Here's a search for the biaxial strain in the (11-20) plane at which ZrCo2Si6 (P-3m1) has a density of 4.833 g/cm³ (tolerance 0.010 g/cm³). All runs are PBE, done in VASP. Runs are limited to -2, -1, 0, +1 and +2 %, and no other settings are available.

I started at 0 % and got 4.731 g/cm³. The value so far is too low. Since stretching a crystal usually lowers its density, the next setting to try is -1 %, which gave 4.783 g/cm³.

A straight-line fit to the last two runs points to about -2.0 %. The nearest setting is -2 %, with a result of 4.837 g/cm³. Good enough, as it's inside the tolerance, and the search ends there.